This example searches among 9 crystals of three elements. The goal is a band gap of 2.9 eV, within 0.1 eV. Each run calculates one candidate with r2SCAN in the unnamed code. Before these calculations, the structures had been relaxed with PBE.

The table lists the known mean atomic mass of each candidate.

| candidate | mean atomic mass (u) |
|---|---|
| VSnS4 (Imma) | 49.6 |
| SiSn3O8 (Pmmm) | 42.7 |
| AlCo8W3 (R3m) | 87.5 |
| Hf3SnO8 (P-4m2) | 65.2 |
| Fe3CoNi2 (Pmmm) | 57.3 |
| Ti2Sn3O10 (Cmmm) | 40.8 |
| Si2GeN4 (Cc) | 26.4 |
| SrTiO3 (I4/mcm) | 36.7 |
| MgAl2S4 (spinel) | 29.5 |

To choose, we look at earlier results for crystals of three elements. There, a smaller band gap mostly goes with a higher mean atomic mass.

1. First we calculate Si2GeN4. This gives 3.7 eV.
2. The value is above the target. The next candidate should have a higher mean atomic mass. We take SrTiO3, whose mean atomic mass is 36.7 u. The result is 2.3 eV.
3. Fit a straight line to the last two results. The target then lies at a mean atomic mass of roughly 32.3 u. So we take MgAl2S4, whose mean atomic mass is 29.5 u. It gives 3.0 eV.

So this is the crystal we wanted. The search took three runs.